### Finding the biaxial strain in the (001) plane that gives InBN2 (P-4m2) a target density

The density of InBN2 (P-4m2) should come to 6.531 g/cm³, within 0.010 g/cm³. Runs with r2SCAN in VASP 6.6.1 search for the biaxial strain in the (001) plane that gives it. Runs are possible only at -3, -2, -1 and 0 %.

The search starts at 0 %, which gives 6.359 g/cm³.

The value so far is too low. Since stretching a crystal usually lowers its density, the next run uses -2 %, which gives 6.531 g/cm³. The result is within tolerance, which ends the search after two runs.